This workflow searches 14 crystals of space group I4mm for one whose density equals 4.20 g/cm³ to within 0.20 g/cm³, calculating candidates one after another with r2SCAN+rVV10 in VASP. The table below gives the mean atomic mass of each candidate, which is available before the search begins.

```
candidate,mean atomic mass (u)
HfWO5,63.2
TaSbO5,54.7
WSnO5,54.6
TiWO5,44.5
ZrWO5,50.7
SnPb3O4,100.5
GeSnO2,55.8
BaLaAlO4,52.5
Sr3PbO4,66.8
LaFeGe3,82.5
LaIrGe3,109.8
TiTaNb5N7,56.5
LaAl3Au,83.4
BaSrIrO4,68.7
```

Among crystals of space group I4mm, earlier results show that those with a higher mean atomic mass mostly have a higher density. This guides the choice of the next candidate. Beginning with GeSnO2, the workflow obtains a density of 6.01 g/cm³. Since the result lies above the target, a crystal with a lower mean atomic mass is taken next: TiWO5, at 44.5 u, which gives 4.26 g/cm³. This crystal satisfies the target within the tolerance, which ends the search after two runs.